# Matching a target mean nearest-neighbour distance within a set of crystals that contain oxygen

Search among 14 crystals that contain oxygen for a mean nearest-neighbour distance of 1.92 Å, within 0.01 Å. Method: PBEsol in Quantum ESPRESSO, one candidate per run.

The mean atomic mass of each candidate is already known:

| candidate | structure | mean atomic mass (u) |
|---|---|---|
| ZrTiSn2O6 | P4/mmm | 47.3 |
| Cr3O | P-31c | 43.0 |
| NaLi7O4 | P-43m | 11.3 |
| SrMnO3 | P6_3/mmc | 38.1 |
| Ta2Zn2O7 | Fd-3m | 55.0 |
| SnPbO3 | I4/mcm | 74.8 |
| Sr2ZrNbO6 | Fm-3m | 45.5 |
| Zr3Nb2O10 | C2/m | 41.3 |
| ScTiAlBiO6 | R3 | 42.5 |
| CsNb2TlO7 | P4/mmm | 57.7 |
| Al2CuO4 | spinel | 25.9 |
| MgAlGaO4 | R3m | 26.4 |
| Mg2HfTiO6 | R3 | 37.1 |
| Sr2LiRuO6 | I4/m | 37.9 |

Earlier results for crystals that contain oxygen show that those with a higher mean atomic mass mostly have a larger mean nearest-neighbour distance. This guides the choice of candidates. Candidate 1, Mg2HfTiO6: mean nearest-neighbour distance 1.96 Å. Above target. MgAlGaO4, whose mean atomic mass is lower at 26.4 u, gives 1.93 Å. This crystal is the one sought. Search complete.